Calculations with PBE in FLEUR MaX-R8.1 are used to find out at which biaxial strain in the (100) plane the band gap of TiGeO4 (Cmmm) equals 1.328 eV, to within 0.010 eV. Calculations are possible at -2, -1, 0, +1 and +2 %. Settings in between these values are not covered.

At 0 %, the first calculation gives 1.212 eV.
The result lies below the target. With only one run, the direction is not yet known, so the next run is placed at +1 %. It gives 1.151 eV.
A straight line through the last two runs reaches the target at about -1.9 %. The nearest available setting is -2 %, which gives 1.326 eV.
The search is complete after three runs, because this value is within the tolerance.